## Matching a target density within crystals that contain tungsten

Among 14 crystals that contain tungsten, you look for a density of 16.8 g/cm³, with a tolerance of 0.4 g/cm³. The calculations run one by one in VASP 6.6.1 with PBE.

You start from the known mean atomic masses of the candidates, listed below.

| candidate | structure | mean atomic mass (u) |
|---|---|---|
| Ti2W | Fmmm | 93.2 |
| WSb2 | CdI2 type | 142.5 |
| RuWAs3 | cubic perovskite | 101.9 |
| NbWS4 | R3m | 67.5 |
| ReW | CsCl type | 185.0 |
| WTe4 | Im-3m | 138.8 |
| Hf3WO9 | P1 | 66.4 |
| TiW2 | P6_3/mmc | 138.5 |
| W2BiN4 | I4/mmm | 90.4 |
| ZnW3 | Cu3Au type | 154.2 |
| WGe5 | P4/mmm | 91.2 |
| TaW4 | I4/m | 183.3 |
| W6Sn | R-3 | 174.5 |
| CuW3 | Pm-3n | 153.8 |

Past results for crystals that contain tungsten guide the search. In these crystals a higher mean atomic mass mostly means a higher density.

Ti2W comes first, with a density of 9.3 g/cm³. The result lies below the target. You move to a higher mean atomic mass and pick ZnW3 (154.2 u), which yields 16.4 g/cm³. The value is close enough to 16.8 g/cm³, so this crystal is the answer.